## Films with (110) faces with a chosen electron affinity

The task is to find, among 11 films with (110) faces, one with an electron affinity of 3.583 eV, within 0.100 eV. Candidates are calculated one by one with r2SCAN in VASP. Structures: relaxed first with PBEsol, a separate method.

Below is the band gap for each candidate, taken from earlier calculations.

```
candidate      crystal structure                     film  band gap (eV)
Si(110)                     C2/m         13.9 Å, H-capped          1.248
MgCdS2(110)               P4/mmm                   15.9 Å          0.791
NaLiCl2(110)              P4/mmm                   10.7 Å          6.231
SiTe2(110)                 I-42d                   20.0 Å          1.131
TiSnS4(110)                 Imma                    7.5 Å          0.840
PtSnTe4(110)                   –  11 Å, Pt at the surface          0.156
ZnSnSbAs(110)                  –   9 Å, As at the surface          0.447
LiAsSe2(110)                C2/m                    5.4 Å          0.486
Pb2TeS(110)               P4/mmm                   12.6 Å          0.755
NaC(110)                I4_1/acd                   11.8 Å          3.498
MgS(110)               rock salt                   20.1 Å          2.335
```

In films with (110) faces, the electron affinity is mostly smaller where the band gap is larger. Earlier results show this, and we use it to choose.

The first candidate is TiSnS4(110). Its electron affinity comes out at 5.470 eV. Since the result is too high, the next candidate has a larger band gap. This is NaC(110), with 3.498 eV. Its result: 1.654 eV. By a linear estimate the target lies at a band gap near 2.154 eV. Among those left, MgS(110) is closest (2.335 eV). Its result: 2.914 eV. From the last two results, a straight line gives a band gap of about 1.718 eV. The candidate Si(110), at 1.248 eV, is nearest. It gives 3.594 eV. The tolerance is met, so this is the crystal we wanted.